Finding a target longitudinal speed of sound among crystals that contain arsenic

The question was which of 13 crystals that contain arsenic had a longitudinal speed of sound of 6.0 km/s, within 0.1 km/s. We calculated the longitudinal speed of sound one candidate at a time, with r2SCAN+D3(BJ) in VASP. Earlier calculations gave the volume per atom of each candidate. The table lists them.

| candidate | volume per atom (Å³) |
|---|---|
| Al4Ga2Sb3As2P (Pm) | 25.161 |
| B2SbAs (P-4m2) | 15.675 |
| AlGaIn2As4 (Pmm2) | 25.148 |
| Al3InSb2As2 (Amm2) | 26.999 |
| Al4Ga2Sb3As3 (Pm) | 25.643 |
| InAs (wurtzite) | 28.087 |
| In2AsP (P-4m2) | 26.694 |
| In3SbAsP (Imm2) | 29.212 |
| In2SbAs (P-4m2) | 31.340 |
| GaInAs2 (P3m1) | 25.236 |
| AlAs (Pa-3) | 20.799 |
| Al4Sb3As (P-43m) | 27.374 |
| CdSnAs2 (R-3m) | 22.359 |

The choice followed earlier results for crystals that contain arsenic. In these, the longitudinal speed of sound was mostly lower where the volume per atom was larger.

1. A first calculation on Al4Sb3As gave a longitudinal speed of sound of 5.1 km/s.
2. This was too low. We picked CdSnAs2, with a smaller volume per atom of 22.359 Å³. The result was 4.1 km/s.
3. This time the rule of thumb failed. CdSnAs2 was further from the target. So volume per atom was not all that counted, and we continued. To bring the value up toward the target, we try a smaller volume per atom. B2SbAs, at 15.675 Å³, gives 6.8 km/s.
4. The result was above the target. We chose AlAs, whose volume per atom was larger at 20.799 Å³. It gave 6.0 km/s.

This crystal met the target of 6.0 km/s. The search ended.